**Finding the share of Sn replaced by Zr that gives SnO2 (rutile) a chosen lattice parameter a**

At which share of Sn replaced by Zr does the lattice parameter a of SnO2 (rutile) come to 4.787 Å, within 0.005 Å? We determine this with HSE06 in VASP. The available settings are 0, 25, 50, 75 and 100 %, and no others.

At 100 %, the first run yields 4.857 Å. A first result above the target at the outermost setting leaves only one direction open. The search therefore turns to 50 % and finds 4.808 Å. From a linear estimate through the last two runs, the target lies at about 29 %. The closest setting we can use is 25 %, which gives 4.788 Å. The value falls within the tolerance, and the search concludes here.